**Choice of share of Te replaced by S for a required formation energy in TaRhTe4 (single layer)**

The formation energy of TaRhTe4 (single layer) depends on the share of Te replaced by S. Target: -0.51 eV/atom, tolerance 0.02 eV/atom. Each run is a PBE calculation in Quantum ESPRESSO. The run grid is fixed at 0, 25, 50, 87.5 and 100 %. Points between these settings cannot be run.

Start at 87.5 %. Result: -0.79 eV/atom. The value is below target. To find the direction, we run at 100 %. Result: -0.81 eV/atom. Wrong way. Switching to 50 % gives -0.64 eV/atom. A straight line through the last two runs reaches the target at about 12 %. The nearest available setting is 0 %. It gives -0.37 eV/atom. A linear estimate puts the target near 26 %. The run at 25 %, the nearest available, gives -0.51 eV/atom. This is within the tolerance. The search ends after five runs.